The aim is to find the pressure that brings the lattice parameter a of HfMoN2 (P-6m2) to 2.954 Å, with a tolerance of 0.002 Å. Runs were done with LAK in VASP. Only a fixed set of settings can be used for the runs, namely 0, 3, 6, 9 and 12 GPa.

The initial run was done at 0 GPa and yields 2.974 Å. The value so far is too high. Since pressure usually shortens the lattice parameters, the next run uses 3 GPa, which gives 2.964 Å. A linear estimate from the last two runs puts the target at about 6.0 GPa. The closest setting available, 6 GPa, was used and gives 2.953 Å. The result is close enough to the target of 2.954 Å, and three runs were needed in total.